Here we search for the biaxial strain in the (0001) plane that brings the volume per atom of Ga7InSe8 (P3m1) to 24.42 Å³ within 0.10 Å³, using PBE+D3(BJ) in GPAW 26.7.0. Keep in mind that runs are possible only at -4.5, -3, -1.5 and 0 %.

We start at 0 % and obtain 25.12 Å³.

The value so far is too high. Since stretching a crystal usually gives it more volume, the next run uses -3 %, which gives 24.08 Å³.

Drawing a straight line through the last two points, we expect the target at about -2.0 %. At -1.5 %, the nearest setting we can use, the result is 24.61 Å³.

No available setting meets the target. The neighbouring settings -3 % and -1.5 % bracket 24.42 Å³, yet neither result is within the tolerance. We keep -1.5 % as the closest, with 24.61 Å³, and note that a straight line between the two results crosses 24.42 Å³ at about -2.0 %.